The electron affinity of films that contain silicon and the closest match to a target

The task is to find, among 10 films that contain silicon, one with an electron affinity of 3.4 eV within 0.1 eV. Candidates are calculated one by one with PBEsol in GPAW.

From earlier calculations, the candidates have the following values of band gap:

<table>
<tr><th>candidate</th><th>crystal structure</th><th>film</th><th>band gap (eV)</th></tr>
<tr><td>Sc2TiSiO7(010)</td><td>Cm</td><td>4.3 Å</td><td>3.217</td></tr>
<tr><td>ZnSiN2(11-20)</td><td>P3m1</td><td>4.6 Å</td><td>1.176</td></tr>
<tr><td>SiC(110)</td><td>zinc blende</td><td>12.3 Å, H-capped</td><td>1.687</td></tr>
<tr><td>SrCaSi(010)</td><td>Pnma</td><td>9.8 Å</td><td>0.322</td></tr>
<tr><td>Si6Ge3C(010)</td><td>Cm</td><td>7.5 Å</td><td>0.157</td></tr>
<tr><td>NbSiC2(10-10)</td><td>P6_3mc</td><td>5.5 Å</td><td>0.154</td></tr>
<tr><td>MgSiN2(110)</td><td>I-42d</td><td>14.7 Å</td><td>2.773</td></tr>
<tr><td>Si2GeC(100)</td><td>Pmn2_1</td><td>8.1 Å</td><td>0.217</td></tr>
<tr><td>Si2Ge3C(010)</td><td>Cm</td><td>7.2 Å</td><td>0.159</td></tr>
<tr><td>SiGe5(010)</td><td>Imm2</td><td>12.0 Å, H-capped</td><td>0.712</td></tr>
</table>

Earlier results for films that contain silicon show that those with a larger band gap mostly have a smaller electron affinity. This guides the choice among the candidates.

1. Starting with Si6Ge3C(010), the result is 4.6 eV.
2. The result is too high. A crystal with a larger band gap follows, SiC(110) at 1.687 eV, and gives 3.4 eV.

The result lies within the tolerance, so this crystal is the one sought. The search took two runs.